Setting the band gap of Sc3In2N5 (R-3m) by variation of share of In replaced by Al

For Sc3In2N5 (R-3m), the share of In replaced by Al is sought at which the band gap equals 0.666 eV to within 0.040 eV. The band gap is calculated with PBEsol using VASP 6.6.1. The accessible settings are limited to 0, 25, 50, 75 and 100 %, and the answer is therefore confined to these values.

The first run, at 25 %, gave 1.069 eV. The value exceeds the target, and one run alone does not indicate the direction. A second run at 50 % gave 0.892 eV. A linear estimate from the last two results places the target near 82 %. The run at 75 %, the closest setting available, gave 0.664 eV. This result falls within the accepted tolerance around the target of 0.666 eV. No further setting was tested.

A complete record of the runs, arranged in the order in which they were performed, is given below.

\begin{tabular}{lr}
\hline
share replaced (\%) & band gap (eV) \\
\hline
25 & 1.069 \\
50 & 0.892 \\
75 & 0.664 \\
\hline
\end{tabular}